## Search over biaxial strain in the (010) plane for a given in-plane stress in Si7Ge3 (R3m)

At which biaxial strain in the (010) plane does the in-plane stress of Si7Ge3 (R3m) reach -3.03 GPa, within 0.30 GPa? This is answered with Tersoff calculations in LAMMPS. The accessible settings are limited to -1.6, -0.8, +0.8 and +1.6 %, and no intermediate values can be run.

The first run, at +1.6 %, gives 2.92 GPa. At this stage the value is too high. Given that more stretching needs more tensile stress, +0.8 % is the setting to try next, and it gives 1.50 GPa.

Using a straight line through the last two runs, the estimate is about -1.75 %. The nearest setting, -1.6 %, yields -3.23 GPa. That result lies within the tolerance, so the search stops here after three runs.